**Setting share of In replaced by Ga so that In4Sb3P (Cm) has the wanted mean nearest-neighbour distance**

We look for the share of In replaced by Ga that brings the mean nearest-neighbour distance of In4Sb3P (Cm) to 2.4998 Å, within 0.0090 Å, calculating each setting with PBEsol in VASP. Only the settings 0, 25, 50, 75 and 100 % are available, so the search is limited to these values.

The first run, at 0 %, gives 2.6853 Å. The value from the first run, made at the extreme setting, is too high. With only one direction left, we take 50 % next. The result is 2.5745 Å. From the last two runs, a linear estimate points to 84 %. Rounding to the nearest available setting, we run at 75 % and obtain 2.5340 Å. Following a straight line through the two latest results, the target should lie near 96 %. The run at 100 %, the nearest setting, gives 2.5008 Å. The result matches the target within the tolerance, so we stop here.

Here is every run from the steps above, listed in the order we made them.

| share replaced (%) | mean nearest-neighbour distance (Å) |
|---|---|
| 0 | 2.6853 |
| 50 | 2.5745 |
| 75 | 2.5340 |
| 100 | 2.5008 |